Search for the pressure that brings the change in volume per atom of TaVS5 (I4mm) to −6.8 %, within 0.6 %, using PBE calculations in SIESTA 5.4.2. Calculations are limited to the settings 1.5, 3, 4.5 and 6 GPa.

Starting at 6 GPa gives −15.1 %. A value below the target at the end of the range leaves only one direction open. The run with 4.5 GPa comes next and gives −10.5 %. Drawing a straight line through the last two points puts the target near 3.3 GPa. The closest setting on offer is 3 GPa. Result: −6.5 %. This is close enough to −6.8 %, so the search ends here, after three runs.